The question is which pressure brings the density of Sr3SbN (Pm-3m) to 4.666 g/cm³, within 0.010 g/cm³. Each run uses PET-OMat-S in UPET. Runs can be made at 0, 1, 2 and 3 GPa and at no other settings.

The search starts at 3 GPa and gets 4.942 g/cm³. The current value is too high. As pressure raises the density, the search steps to 2 GPa and obtains 4.852 g/cm³.

The last two runs, joined by a straight line, point to about −0.1 GPa. 0 GPa is the closest available and gives 4.659 g/cm³. This is within tolerance of the target, 4.666 g/cm³, and the search ends after three runs.

Table of runs, in order of execution:

| pressure (GPa) | density (g/cm³) |
|---|---|
| 3 | 4.942 |
| 2 | 4.852 |
| 0 | 4.659 |